Using PBEsol in VASP, we go through 12 crystals that contain caesium one by one, looking for a volume per atom of 22.821 Å³ within 0.800 Å³. Below is the mean atomic mass for all candidates, known before the search starts.

\begin{tabular}{lrr}
\hline
candidate & structure & mean atomic mass (u) \\
\hline
Cs3Rb3Au2Ge8 & Pmm2 & 101.88 \\
Cs2PtCl3F3 & Fmm2 & 69.36 \\
Cs2SiCl2F4 & I4/mmm & 48.98 \\
CsNaICl & P4/mmm & 79.56 \\
CsSnBr3 & Pnma & 98.27 \\
Cs2LiGaCl6 & P4/mmm & 55.52 \\
CsI3 & I4/mmm & 128.40 \\
CsLiBr2 & P4/mmm & 74.91 \\
Cs3NbO8 & I-42m & 51.64 \\
CsSbO2 & C2/c & 71.67 \\
Cs3RbO2 & Pn-3m & 86.03 \\
Cs3YBr6 & Fm-3m & 96.71 \\
\hline
\end{tabular}

Past results for crystals that contain caesium point the way: a higher mean atomic mass has mostly come with a larger volume per atom, and the choice follows from that. To start, we calculate Cs3RbO2 and get 28.555 Å³. The value lies above the target, and CsSbO2, whose mean atomic mass of 71.67 u is lower, is tried next. The result is 23.419 Å³. So this is the one, and no further candidates need checking.